# Setting the transverse strain of Fe5Ni (Cmmm) by adjusting the strain along [100] under uniaxial stress

We want the strain along [100] under uniaxial stress at which Fe5Ni (Cmmm) has a transverse strain of 0.18 %, give or take 0.04 %, and find it with PBEsol in the unnamed code. The runs are restricted to -1, -0.5, +0.5 and +1 %. No other settings can be used.

We start at −1 %, which gives 0.42 %. As a crystal that is stretched in one direction usually shrinks across it, and the result so far is too high, +0.5 % is tried next. It yields −0.21 %. The linear estimate based on the last two results is about −0.43 %, so the next run is at −0.5 %, the nearest available setting. It gives 0.21 %. That is within the tolerance, and the search is complete.